This section looks for the strain along [0001] under uniaxial stress that gives ZnSiN2 (P3m1) a density of 4.797 g/cm³, allowing a tolerance of 0.004 g/cm³. The calculations were carried out with PBEsol in VASP. It should be said that runs could only be carried out at -1, 0, +1 and +2 %, and no intermediate settings were considered.

At 0 %, the first calculation gives 4.826 g/cm³. It is known that stretching a crystal usually lowers its density. As the result up to this point was too high, this pointed towards +1 %, which gave 4.797 g/cm³. As this falls within the tolerance, no further runs were needed.